We seek the pressure for which the calculated mean nearest-neighbour distance of TaAl2 (P6_222) equals 2.6704 Å within 0.0040 Å. All runs use PBEsol in GPAW. Only the settings 0, 4, 8, 12 and 16 GPa can be computed.

Starting at 0 GPa, the calculation gives 2.7081 Å. The value so far is too high. Since pressure usually brings the atoms closer together, the next setting is 4 GPa, which gives 2.6882 Å. The last two results, joined by a straight line, meet the target at about 7.6 GPa. At 8 GPa, the available setting closest to this, the result is 2.6700 Å. The target is reached within the tolerance after three runs, and the search ends here.